Sought is the biaxial strain in the (110) plane that brings the density of MgO (rock salt) to 3.53 g/cm³, to within 0.01 g/cm³, as calculated with rigid-ion Morse in LAMMPS 22 Jul 2025. Only the following settings are available: -1, 0, +1 and +2 %.

A first calculation at -1 % yields 3.56 g/cm³. Here the value is too high. It is known that stretching a crystal usually lowers its density, so +1 % is chosen next. The run gives 3.46 g/cm³. A straight line through the last two runs reaches the target at about -0.4 %. The nearest available setting is 0 %, which gives 3.51 g/cm³. As the target of 3.53 g/cm³ sits between the results of the neighbouring settings -1 % and 0 % and neither is within the tolerance, no setting fits. 0 % is the closer of the two, at 3.51 g/cm³. Drawing a straight line between the two results, the target would be met at about -0.4 %.